The biaxial strain in the (001) plane at which the minimum direct gap of ZrHf3Se2S6 (Pm) reaches 0.800 eV, within 0.007 eV, is sought by calculations with PBE+D3(BJ) in VASP 6.6.1. Runs are possible only at the following settings: 0, +1.5, +3 and +4.5 %.

The initial calculation is performed at 0 % and yields 0.663 eV. The first run was made at one end of the available settings, and its value was too low. Only settings on one side remain, so +3 % was run next. It gave 0.770 eV. By linear estimate, the target should be reached at about +3.8 %. The next run is therefore made at +4.5 %, which gives 0.801 eV. The tolerance is met, and the search is concluded after three runs.

The runs are summarized in the following table in order of execution.

```
strain (%)  minimum direct gap (eV)
0                             0.663
3                             0.770
4.5                           0.801
```